Finding the strain along [0001] under uniaxial stress that gives BaPbSO (R3m) its wanted uniaxial stress

The task: find the strain along [0001] under uniaxial stress that gives BaPbSO (R3m) a uniaxial stress of 0.521 GPa, within 0.100 GPa. We use PBE in VASP. The available runs use -2, -1, +1 and +2 %, and nothing lies in between.

Starting at −1 %, we find −0.541 GPa. The current result is too low. Since more stretching needs more tensile stress, the next run moves to +2 %, which gives 1.082 GPa.

From a straight line through the last two points, the target lies at about +1.0 %. The nearest setting, +1 %, gives 0.548 GPa. The search ends here, since the result matches 0.521 GPa within the tolerance.